The question was which of 13 crystals that contain cadmium has a volume per atom of 11.7 Å³, to within 0.9 Å³. I calculated the volume per atom for one candidate at a time with r2SCAN in VASP.

The mean atomic mass of every candidate is already known and is listed below.

```
candidate,mean atomic mass (u)
Mg3Zn2Cd3S8 (Pm),49.84
Zn2CdHg3Te6 (P3m1),134.21
Ba2CdS3 (Pnma),80.54
Cd8TeSe3S4 (P3m1),87.00
La2CdRh2 (P4/mbm),119.21
ZnCdO2 (R-3m),52.45
Cs2Cd2Br3Cl3 (R-3m),83.67
Cd2HgTe2Se (Imm2),126.60
CdTiO3 (R-3),41.65
Cd4Ge3SnAs8 (C2),86.60
SrCd2Sb2 (P-3m1),111.19
Mg2CdWO6 (Imm2),44.09
Cd2Ge2Bi2AsP (C2),111.74
```

For crystals that contain cadmium, previous results suggest that where the mean atomic mass is higher, the volume per atom is mostly larger too. I let that guide the search.

For Mg3Zn2Cd3S8, the first candidate, the volume per atom came out as 22.8 Å³.

Too high, so I moved to a crystal with a lower mean atomic mass, namely CdTiO3 (41.65 u), which gave 11.9 Å³.

So this is the crystal in question, and the search ended after two runs.